Here we search 14 films with (001) faces for one whose ionisation energy comes to 9.515 eV within 0.200 eV. Calculations with HSEsol in VASP 6.6.1 are run for one candidate at a time. Before these calculations, the structures had been relaxed with another method, PBE.

The table below lists the band gap for each candidate, taken from earlier calculations.

| candidate | crystal structure | film | band gap (eV) |
|---|---|---|---|
| YScN2(001) | – | 9 Å, Y at the surface | 1.00 |
| Si5S2O8(001) | – | 9 Å, S at the surface | 4.07 |
| ZrTiO4(001) | P2/c | 7.7 Å | 3.99 |
| Sr3Mn2O5(001) | – | 13 Å, Mn at the surface | 1.97 |
| MgGeO3(001) | C2/c | 10.3 Å | 3.75 |
| ScInN2(001) | – | 9 Å, In at the surface | 1.21 |
| SiO2(001) | P4_12_12 | 8.9 Å | 5.29 |
| MgO(001) | Pm-3n | 3.8 Å | 0.67 |
| ScN(001) | – | 9 Å, Sc at the surface | 1.01 |
| Ba2Sr3O5(001) | – | 13 Å, Ba at the surface | 2.17 |
| BaMgAg2O4(001) | – | 9 Å, Mg at the surface | 1.89 |
| HfO2(001) | rutile | 6.4 Å | 5.66 |
| SnO2(001) | rutile | 4.9 Å | 1.84 |
| SiGeO4(001) | P2_1/c | 7.1 Å | 4.87 |

Our choice was guided by earlier results for films with (001) faces, which show that those with a larger band gap mostly also have a higher ionisation energy.

We begin the search with ScInN2(001) and obtain an ionisation energy of 4.517 eV. That is too low. The next candidate should have a larger band gap, so we choose SiO2(001), with 5.29 eV, and obtain 9.397 eV. With this result the crystal meets the requirement, and the search stops.